Our goal is to find, among 13 crystals of space group R-3m, a crystal with a transverse speed of sound of 2.8 km/s, to within 0.1 km/s. The transverse speed of sound is calculated with PBEsol in VASP 6.6.1, one candidate at a time.

We don't have to calculate the mean atomic mass. It is already known for all candidates:

| candidate | mean atomic mass (u) |
|---|---|
| CsCrS2 | 62.26 |
| ZnPbSe2 | 107.63 |
| TiTa2B6 | 52.74 |
| SrCaO2 | 39.92 |
| Li3In2 | 50.09 |
| InAgSe2 | 95.16 |
| Bi | 208.98 |
| LiYSe2 | 63.45 |
| LuOF | 69.99 |
| K4BeP2 | 32.48 |
| ScZn2Al3O8 | 27.48 |
| Sn2TeS | 99.27 |
| Li4SeS | 23.13 |

For crystals of space group R-3m, earlier results suggest that a higher mean atomic mass mostly goes with a lower transverse speed of sound. That tells us which candidate to try.

1. Starting with InAgSe2, the transverse speed of sound is 1.6 km/s.
2. This is below the target. The next crystal is SrCaO2, whose mean atomic mass of 39.92 u is lower. It gives 3.9 km/s.
3. If we draw a straight line through the last two points, the target sits near a mean atomic mass of 66.34 u. The nearest remaining candidate is LiYSe2, at 63.45 u, which gives 2.4 km/s.
4. From the last two results, a straight line says we need a mean atomic mass of roughly 57.18 u. Among the remaining crystals, TiTa2B6 is nearest with 52.74 u. Its result is 5.0 km/s.
5. The result exceeds the target. The next choice, CsCrS2, has a higher mean atomic mass of 62.26 u and gives 2.8 km/s.

This is the one, so we stop the search here.